Search for a target estimated Vickers hardness among crystals that contain indium

The question is which of 12 crystals that contain indium has an estimated Vickers hardness of 11.2 GPa, within 0.3 GPa. The estimated Vickers hardness is calculated for one candidate at a time with r2SCAN+D3(BJ)-ATM in the unnamed code.

Values of the volume per atom from earlier calculations are available for all candidates and are collected below.

```
candidate       structure  volume per atom (Å³)
In4SbN3             P-43m                19.419
In2SbP              P-4m2                29.860
AlIn2N3                Cm                13.570
In3AsP2              Imm2                26.338
Al2In2SbAsP2         Pmm2                25.379
GaIn3SbAs3           Amm2                28.354
InAs          zinc blende                28.160
GaIn3As3P            Amm2                26.022
GaIn2N3                Cm                13.975
InP           zinc blende                25.482
In4SbAs3            P-43m                29.768
In4SbAsP2            Pmm2                28.267
```

Earlier results for crystals that contain indium show that those with a larger volume per atom mostly have a lower estimated Vickers hardness. This guides the choice of candidates. The first candidate is In2SbP, with a calculated estimated Vickers hardness of 4.1 GPa. To bring the result up, a candidate with a smaller volume per atom is needed. The next calculation is for AlIn2N3, with a volume per atom of 13.570 Å³, and gives 11.2 GPa. This satisfies the tolerance, so the crystal is the one sought. The search required two runs in total.